We sought the pressure at which the mean nearest-neighbour distance of LiZnSb (P6_3mc) reaches 2.6989 Å, within 0.0040 Å, using r2SCAN calculations in VASP. Runs are available at 0, 1.5, 3 and 6 GPa and at no other settings.

Starting at 0 GPa, we obtain 2.7315 Å.

The current value is too high. As pressure usually brings the atoms closer together, the appropriate next setting is 1.5 GPa, and this yields 2.7014 Å. As this falls within the tolerance, the search stops, having taken two runs in total.